## KMgF3 (cubic perovskite): solving for the biaxial strain in the (110) plane that yields a given minimum direct gap

We want to find the biaxial strain in the (110) plane at which KMgF3 (cubic perovskite) has a minimum direct gap of 9.54 eV, give or take 0.01 eV. The runs use HSE06@PBE in GPAW 26.7.0. The structures used here were relaxed beforehand with PBE. The set of settings that can be run is fixed to -1, -0.5, 0, +0.5 and +1 %.

The first run, at 0 %, gives 9.47 eV.

Since the result falls short and a single run shows no direction, we check -1 % as well. There the value is 9.54 eV.

The result falls within the tolerance, which completes the search.